The share of Li replaced by Na required for LiF (rock salt) to have a volume per atom of 8.011 Å³, within a tolerance of 0.200 Å³, is found through a series of PBEsol calculations in VASP. Runs can be carried out at 0, 25, 75 and 100 %, and at no other setting.

Starting at 100 %, the calculation returns 12.390 Å³.
The value from the first run, made at the end of the available range, is too high. The search accordingly moves to the settings that remain on one side, beginning with 75 %, which gives 11.513 Å³.
The last step moved in the right direction but not far enough, so the next run is made at 0 %. It gives 8.018 Å³.
This value lies within the tolerance of the target, so the search stops here.